The lattice parameter c of Hf2Ti2AlN3 (P-3m1) as a function of pressure: work so far

At which pressure does Hf2Ti2AlN3 (P-3m1) reach a lattice parameter c of 23.9656 Å, within 0.0300 Å? We settle this with PBEsol calculations done in Quantum ESPRESSO. Only the settings 0, 4, 8 and 16 GPa are available for runs.

A first run at 4 GPa yields 23.8224 Å. Our current value was too low. Physics helps here: pressure usually shortens the lattice parameters. That fixes the side of the next setting, 0 GPa, and the run there gave 23.9859 Å. The run at 0 GPa, giving 23.9859 Å, meets the target of 23.9656 Å. It took two runs.